Among crystals that contain niobium: a crystal with a specified density of states near the Fermi level

One candidate at a time, the density of states near the Fermi level of 15 crystals that contain niobium is calculated with PBE in CP2K until one comes to 0.70 states/eV per atom within 0.03 states/eV per atom.

For each candidate, the mean nearest-neighbour distance from earlier calculations is as follows.

| candidate | mean nearest-neighbour distance (Å) |
|---|---|
| TaNbN2 (Pmm2) | 2.2185 |
| ZrNbO4 (P4/mmm) | 2.1822 |
| Nb3CoPd2Ge3 (Amm2) | 2.5166 |
| Nb3Al (Pm-3n) | 2.6736 |
| TiNbSi4 (F222) | 2.5535 |
| Nb2SiC (Pmmn) | 2.2585 |
| NbIr (Pmma) | 2.7733 |
| Hf2TiNbSi4 (Pmmm) | 2.6349 |
| TaNbS5 (Amm2) | 2.3933 |
| HfNb4C2N3 (R3m) | 2.2218 |
| Ti3NbAl4 (P4/mmm) | 2.8206 |
| Ti3NbSi4 (Pmmm) | 2.6052 |
| ZrHfNb2WN5 (Imm2) | 2.1849 |
| Zr2NbN3 (P-3m1) | 2.2669 |
| NbAl2 (I4/mmm) | 2.7446 |

Earlier results for crystals that contain niobium show that those with a larger mean nearest-neighbour distance mostly have a higher density of states near the Fermi level, which guides the choice. A first calculation, for TaNbN2, gives 0.06 states/eV per atom. As the value is below the target, Hf2TiNbSi4 is chosen next for its larger mean nearest-neighbour distance of 2.6349 Å. It yields 0.56 states/eV per atom. A linear estimate from the last two results places the target near a mean nearest-neighbour distance of 2.7515 Å. The closest remaining candidate is NbAl2, at 2.7446 Å, which gives 0.71 states/eV per atom. This crystal is the one sought, and the search ends.